Finding the pressure that gives Al6CuIr (P-6m2) a chosen lattice parameter a

This section asks what pressure brings the lattice parameter a of Al6CuIr (P-6m2) to 4.2675 Å. A tolerance of 0.0050 Å applies, and the calculations use PBEsol in ABINIT. The accessible settings are limited to 0, 2.5, 5 and 7.5 GPa.

The first setting tried is 7.5 GPa. It gives 4.2306 Å. So far the value is too low. The relevant fact is that pressure usually shortens the lattice parameters. Accordingly, 2.5 GPa is tried next. Its result is 4.2788 Å. One result at 2.5 GPa and one at 7.5 GPa lie on either side of the target. An intermediate run at 5 GPa gives 4.2538 Å. The neighbouring settings 2.5 GPa and 5 GPa bracket the target of 4.2675 Å. Neither result lies within the tolerance. The closer of the two is 2.5 GPa, with 4.2788 Å. A straight line between the two results reaches the target at about 3.6 GPa.

The following table summarizes every run in chronological order.

```
pressure (GPa)	a (Å)
7.5	4.2306
2.5	4.2788
5	4.2538
```